Finding the strain along [110] under uniaxial stress that gives Sr2RuSnO6 (I4/m) a chosen density of states near the Fermi level

For Sr2RuSnO6 (I4/m), which strain along [110] under uniaxial stress gives a density of states near the Fermi level of 0.435 states/eV per atom? Within 0.004 states/eV per atom is close enough. Calculations with PBE in SIESTA 5.4.2 will tell. The geometries come from an earlier relaxation with PBEsol. Calculations can be run at 0, +1.5, +3 and +4.5 %, and at no other setting.

To begin, we take 0 %. This yields 0.483 states/eV per atom. The first setting was the outermost one available. Its value was too high. So the remaining choices all lie on one side. We try +1.5 % next and obtain 0.466 states/eV per atom. From the last two runs, a linear estimate gives roughly +4.2 %. The closest setting we can use is +4.5 %. There the value is 0.397 states/eV per atom. A straight line through the last two runs reaches the target at about +2.8 %. The nearest setting available is +3 %. It gives 0.435 states/eV per atom. This is within the tolerance, so the search ends.